Finding the biaxial strain in the (001) plane at which the minimum direct gap of TaVO5 (Pmc2_1) is 3.071 eV, within 0.020 eV, took several HSE06 calculations in VASP 6.6.1, which I describe below. I should add that the structures used here had already been relaxed with PBEsol. Bear in mind that the calculations can be set up at 0, +1.5, +3 and +4.5 % and at no other settings.

The first setting was 0 %, with a result of 3.204 eV. Because the run at the end of the range already gave too high a value, the remaining candidates all lay on one side of it. Of those, +1.5 % was next, and it gave 3.084 eV. Since this lies within the tolerance, the search was complete after two runs.